To find the biaxial strain in the (001) plane at which In3AsN2 (Imm2) attains an in-plane stress of −0.7 GPa, within 0.2 GPa, we performed a series of SevenNet-l3i5 calculations with SevenNet. Since runs are possible only at -2, -1, +1 and +2 %, the answer is restricted to these values.

Starting at −2 %, we obtain −1.7 GPa. It is known that more stretching needs more tensile stress. As the current result was too low, this pointed to −1 % as the next setting, and the run there gave −0.8 GPa. This is close enough to the target of −0.7 GPa to fall within the tolerance, which ended the search.